This search looked for the share of S replaced by Se at which ZrSnS4 (single layer) had a mean nearest-neighbour distance of 2.596 Å, within 0.007 Å. All runs used PBEsol in VASP. Runs could be carried out only at 0, 12.5, 62.5, 75 and 100 %.

The first run, at 100 %, gave 2.683 Å.

The opening run sat at one end of the range of settings, and its result was too high. That left settings on one side only, and the run at 75 % that followed gave 2.634 Å.

A straight line through the last two runs reached the target at about 56 %. The nearest available setting was 62.5 %, which gave 2.596 Å.

This was within the tolerance, and the search ended there.